The question is which strain along [001] under uniaxial stress brings the mean nearest-neighbour distance of GaInTl2Se4 (I-42m) to 2.7508 Å, within 0.0020 Å. Calculations with PBE in VASP 6.6.1 answer it. The available settings are 0, +1.5, +3 and +4.5 %. No others can be run.

The first run, at 0 %, gives 2.7222 Å.

The value so far is too low. It is known that stretching a crystal usually moves its atoms apart. This points to +1.5 %. The run there gave 2.7391 Å.

Fitting a straight line to the last two points puts the target at about +2.5 %. The run at +3 %, the nearest option, gives 2.7512 Å.

This meets the target of 2.7508 Å within the tolerance. The search stops after three runs.